Which of 12 crystals that contain antimony has a minimum direct gap of 2.806 eV, within 0.100 eV? We answer this one candidate at a time. Each calculation uses r2SCAN in VASP 6.6.1. The crystal structures were relaxed beforehand with PBE. Below, each candidate appears with its known mean atomic mass.

| candidate | structure | mean atomic mass (u) |
|---|---|---|
| Al3SbAs2 | I-4m2 | 58.76 |
| Ga7Sb4P3 | Imm2 | 76.29 |
| Al4SbAs2P | Pmm2 | 51.31 |
| PbSbAsO6 | P312 | 55.54 |
| AlIn3Sb4 | R3m | 107.31 |
| Hg3WPb3Sb2O14 | P321 | 81.51 |
| Ga2In2SbAs2P | C2 | 83.96 |
| Ti2AgSbO6 | R3 | 42.14 |
| BaCaYSbO6 | F-43m | 48.41 |
| Al4SbAs2P | Pm | 51.31 |
| NaSbO3 | R-3 | 38.55 |
| AlBSbAs | R3m | 58.62 |

Earlier results for crystals that contain antimony show a pattern. Those with a higher mean atomic mass mostly have a smaller minimum direct gap. This guides the choice.

The search begins with AlIn3Sb4. It gives 0.210 eV. The value is too low. We choose Al3SbAs2, whose mean atomic mass is lower, at 58.76 u. It returns 1.542 eV. This is too low. So a crystal with a lower mean atomic mass comes next. That is NaSbO3, with a mean atomic mass of 38.55 u. It gives 3.343 eV. The last two results define a straight line. It reaches the target at a mean atomic mass of roughly 44.58 u. The nearest candidate left is Ti2AgSbO6, at 42.14 u, which gives 2.861 eV. The result meets 2.806 eV. So this crystal is the answer.